**Searching crystals that contain sulfur for a target band gap**

The aim is to find, among 10 crystals that contain sulfur, one with a band gap of 3.57 eV, within a tolerance of 0.10 eV. The calculations use PBE+U in GPAW and are done one candidate at a time. The structures used here are not relaxed with the same method. They were relaxed earlier with PBE. The following table lists the known mean atomic mass of each candidate.

| candidate | structure | mean atomic mass (u) |
|---|---|---|
| LaCoSO2 | Pmm2 | 52.4 |
| FeSO4 | Cmcm | 25.3 |
| MnSO4 | Cmcm | 25.2 |
| MnZnSO | P3m1 | 42.1 |
| La2ZnNiS6 | R-3 | 59.4 |
| MnFeS2O8 | C2/m | 25.2 |
| MnCu2SnS4 | I-42m | 53.6 |
| CaCuSO | Pmmm | 37.9 |
| FeCo3S8 | R-3 | 40.8 |
| CaPdSO | Pmmm | 48.6 |

Earlier results for crystals that contain sulfur show that those with a higher mean atomic mass mostly have a smaller band gap. This guides the choice of the next candidate.

Starting with CaPdSO, we obtain 0.00 eV. The value lies below the target. The next candidate, MnSO4, has a lower mean atomic mass of 25.2 u and yields 3.56 eV. That matches the target of 3.57 eV, so this crystal is the one sought.